I searched 11 crystals that contain arsenic for a bulk modulus of 73.31 GPa within 0.50 GPa. The bulk modulus of each candidate was computed individually with GFN1-xTB in tblite 0.8.0.

For each candidate, the volume per atom was already available from earlier calculations. These values are as follows.

| candidate | structure | volume per atom (Å³) |
|---|---|---|
| Al2InAsP2 | Imm2 | 23.1 |
| Ga6SbAs5 | P3m1 | 24.9 |
| AlGa3In2As3P3 | Cm | 23.5 |
| AlGa2In2AsP4 | Cm | 23.5 |
| Al5InAs2P4 | P1 | 22.2 |
| Ga2InBAs4 | P3m1 | 21.6 |
| Al4As3P | P3m1 | 21.5 |
| In4AsP3 | Cc | 26.9 |
| GaInAs2 | P-4m2 | 25.2 |
| AlGaInAs3 | P1 | 23.4 |
| AlGa4As3P2 | Cm | 22.9 |

Earlier results for crystals that contain arsenic show that those with a larger volume per atom mostly have a lower bulk modulus, and I used this to guide the choice.

A first calculation for Ga6SbAs5 gave 56.21 GPa. To bring the value up, I chose Ga2InBAs4, whose volume per atom is smaller at 21.6 Å³. Its result was 72.98 GPa. With this result inside the tolerance, this crystal is the one sought, found after two runs.